For CuBS2 (I-42d), the biaxial strain in the (001) plane is sought at which the minimum direct gap comes to 1.538 eV within 0.020 eV. The runs use PBEsol in VASP. Calculations are available only at the following settings: -2.4, -1.2, 0, +1.2 and +2.4 %.

At 0 %, the first run yields 1.634 eV.

The value is too high. With only one run the direction is unknown, so a second run follows at -2.4 %, giving 1.900 eV.

A linear estimate from the last two runs points to about +0.9 %. The closest setting available is +1.2 %, which gives 1.528 eV.

The result meets the target of 1.538 eV within the tolerance, so no further run is needed. The search took three runs.